Finding the biaxial strain in the (10-10) plane that gives SiO2 (P6_222) its target volume per atom

We want the biaxial strain in the (10-10) plane at which the volume per atom of SiO2 (P6_222) comes to 13.97 Å³, give or take 0.02 Å³. Calculations with MACE-MPA-0 in MACE 0.3.16 should tell us. The choice is restricted to the settings we can actually run, which are -0.8, 0, +0.8 and +1.6 %.

We start at +1.6 % and get 14.20 Å³.

So far the result is too high. We know that stretching a crystal usually gives it more volume, so that points to 0 % as the next setting. It gives 13.98 Å³.

That is inside the tolerance, so the search stops here after two runs.